In this exercise, the biaxial strain in the (001) plane is varied until the density of Si7C (Amm2) lies within 0.006 g/cm³ of 2.606 g/cm³. The density is calculated with r2SCAN in VASP 6.6.1. Runs can only be set up at the following settings: -3.6, -2.4, -1.2 and 0 %.

At 0 %, the first run gives 2.485 g/cm³. So far the result is too low, and it is known that stretching a crystal usually lowers its density. The search therefore continues with -1.2 % and obtains 2.526 g/cm³. Next, a linear estimate from the last two runs gives about -3.5 %, so the run is made at -3.6 %. It gives 2.609 g/cm³. This result lies within the tolerance, and the search ends here.

All the runs from this section are collected in the following table, in the order they were carried out.

| strain (%) | density (g/cm³) |
|---|---|
| 0 | 2.485 |
| -1.2 | 2.526 |
| -3.6 | 2.609 |